Finding a specified effective hole mass among crystals of two elements

We look for a crystal among 13 crystals of two elements whose effective hole mass is 1.8 mₑ, to within 0.1 mₑ. Each candidate is calculated separately with LDA, using Quantum ESPRESSO. Before these calculations, all structures were relaxed with PBEsol. We begin from values obtained in earlier calculations. The minimum direct gap of each candidate is shown below.

| candidate | structure | minimum direct gap (eV) |
|---|---|---|
| RbN3 | P4/mmm | 3.592 |
| BP | zinc blende | 3.391 |
| GeC5 | P3m1 | 2.572 |
| AlN | Pa-3 | 2.248 |
| CO2 | P4_12_12 | 6.621 |
| CdS | P6_3mc | 0.849 |
| SiO2 | P4_12_12 | 5.384 |
| CdTe | zinc blende | 0.486 |
| SiC | zinc blende | 4.513 |
| GaP | zinc blende | 1.663 |
| GaN | wurtzite | 1.956 |
| RbH | rock salt | 2.487 |
| GeO2 | P4_12_12 | 3.299 |

Previous results for crystals of two elements suggest a rule we can use here: a larger minimum direct gap mostly comes with a larger effective hole mass. We pick candidates accordingly. We begin with GeC5. Result: 0.5 mₑ. The value falls short of the target. A candidate with a larger minimum direct gap is SiO2 (5.384 eV), and its result is 1.8 mₑ. This value matches the target of 1.8 mₑ, so the crystal is the one sought, and we stop here.